Search among 12 crystals that contain tellurium for a minimum direct gap of 0.83 eV, within 0.05 eV. Method: LDA in SIESTA, one candidate per run.

For each candidate, the formation energy is already available from earlier calculations. Values are listed below.

```
candidate             formation energy (eV/atom)
Mo4TeSe6S (Pm)                             −0.72
Ga2Cu2TeS3 (C2)                            −0.53
Sn4TeSeS2 (Pm)                             −0.47
Li5InTeN2 (P4/mmm)                         −0.61
CdPbTe2 (P3m1)                             −0.15
Cd5Te4S (R3m)                              −0.30
Mg2CdHg2Te5 (I-4m2)                        −0.42
Mo2Te3Se (P3m1)                            −0.35
Mg4TeSe2S (Cm)                             −1.20
Mg3Zn3TeSe3S2 (P31m)                       −0.92
GaTe (C2/m)                                −0.31
Mg2Sc2Te2S3 (P-3m1)                        −1.32
```

Guide for the choice: in earlier results on crystals that contain tellurium, those with a higher formation energy mostly had a smaller minimum direct gap. First candidate: Mg4TeSe2S. Its minimum direct gap is 2.02 eV. A candidate with a higher formation energy should bring the value down. The next one is Mg2CdHg2Te5, whose formation energy is −0.42 eV/atom, and it gives 0.64 eV. Linear estimate: target at formation energy ≈ −0.53 eV/atom. The closest remaining candidate, Ga2Cu2TeS3 at −0.53 eV/atom, gives 0.79 eV. This crystal satisfies the search for 0.83 eV. Total: three runs.